We look for the biaxial strain in the (100) plane that brings the density of MgZn3O4 (Cm) to 4.88 g/cm³, allowing a tolerance of 0.01 g/cm³. The calculations use PBE in the unnamed code. Since calculations could be done at -4.5, -3, -1.5 and 0 % only, the question must be answered among these values.

The search opens with a run at 0 %, which gives 4.80 g/cm³.

With the value too low, the relevant fact is that stretching a crystal usually lowers its density. Accordingly the next run uses −1.5 %, giving 4.88 g/cm³.

This is within the tolerance, so the search ends here.